The task is to find the pressure at which Ge5Te4S (I4/mmm) has a lattice parameter c of 29.1764 Å, allowing a deviation of 0.0300 Å. To do so, we perform calculations with PBE in Quantum ESPRESSO. It should be kept in mind that runs are possible at 0, 1, 2 and 4 GPa and at no other settings.

A first calculation is made at 0 GPa. The result is 29.5343 Å. The current value is too high. From physics we expect the following: pressure usually shortens the lattice parameters. Following this, we continue with 2 GPa and obtain 29.1573 Å. The value agrees with the target of 29.1764 Å within the tolerance, which concludes the search after two runs.